The question here is which biaxial strain in the (100) plane brings the in-plane stress of WSeS (Cm) to -4.50 GPa, within 0.40 GPa. I ran PBE+D3(BJ) in VASP to find it. The available runs cover -1.6, -0.8, +0.8 and +1.6 % and nothing in between.

At -0.8 % the result is -2.18 GPa.

At this point the value was too high, and it is known that more stretching needs more tensile stress. Following that, I tried -1.6 %, which gave -4.51 GPa.

That is close enough, so no further runs were needed.